The target is an effective electron mass of 0.163 mₑ with a tolerance of 0.005 mₑ, among 9 crystals with the rock-salt structure. Calculations use optB88-vdW in SIESTA, one candidate at a time. Earlier calculations give the band gap of each candidate:

| candidate | band gap (eV) |
|---|---|
| KCl | 5.28 |
| NaBr | 4.26 |
| KF | 6.26 |
| KBr | 4.57 |
| PbS | 0.62 |
| BaS | 2.33 |
| KI | 4.13 |
| LiCl | 6.43 |
| BaTe | 2.11 |

In earlier results on crystals with the rock-salt structure, the effective electron mass was mostly larger for those with a larger band gap. This trend guides the choice.

The first candidate is KCl, with an effective electron mass of 0.449 mₑ.

This is too high, so the next candidate has a smaller band gap: PbS, at 0.62 eV. It gives 0.164 mₑ.

This is the crystal the search was looking for. It took two runs.